The task is to find the biaxial strain in the (001) plane that gives CoNi2Si6 (Immm) a mean nearest-neighbour distance of 2.3129 Å, to within 0.0006 Å. The runs use CHGNet 0.3.0 in the chgnet package. Calculations are available only at the following settings: 0, +0.75, +1.5 and +2.25 %.

A first calculation at 0 % yields 2.3189 Å. Starting at an extreme setting gave a value above the target. The remaining candidates therefore all lie on one side, and +1.5 % is tried next. The result is 2.3112 Å. With the target between the values at 0 % and +1.5 %, the setting +0.75 % is tried. It yields 2.3127 Å. Here the result meets the tolerance, and the search ends.